**Strain along [11-20] under uniaxial stress and the maximum zone-centre phonon frequency without LO shift of WMo3N4 (P-6m2)**

At which strain along [11-20] under uniaxial stress does the maximum zone-centre phonon frequency without LO shift of WMo3N4 (P-6m2) reach 609.4 cm⁻¹, within 1.0 cm⁻¹? Calculations with PET-OMat-S in UPET answer this. The available settings are -1.6, -0.8, 0, +0.8 and +1.6 %. No others can be used.

A first run at 0 % gives 601.6 cm⁻¹. This value is too low. With only one run, the direction is open. A second run at +1.6 % gives 592.7 cm⁻¹. By a linear estimate from the last two runs, the target lies near -1.40 %. The closest setting is -1.6 %. Its result is 615.6 cm⁻¹. The last two runs suggest, on a straight line, about -0.73 %. So the next run is at -0.8 %, the nearest setting. It gives 609.8 cm⁻¹. This meets the target of 609.4 cm⁻¹ within the tolerance. The search ends after four runs.